Among 10 crystals of space group R3m, one with a transverse speed of sound of 0.853 km/s, within 0.050 km/s, is sought. Calculations use PBE in CP2K, one candidate per run. Earlier calculations provide the following mean nearest-neighbour distances for the candidates.

```
candidate,mean nearest-neighbour distance (Å)
Al2AsP,2.41
InAlSb2,2.75
BaTiS3,2.51
ZnHgS2,2.42
CrAgS2,2.42
BaTiO3,2.06
Ga2AsP,2.42
ScAuTe2,2.79
In2AsP,2.62
SiGe2Pb,2.52
```

The choice is guided by earlier results for crystals of space group R3m: where the mean nearest-neighbour distance is larger, the transverse speed of sound is mostly lower.

Candidate one, InAlSb2, yields 2.237 km/s. ScAuTe2 follows, chosen for its larger mean nearest-neighbour distance of 2.79 Å. Result: 0.862 km/s. The target is met within the tolerance, and this crystal ends the search.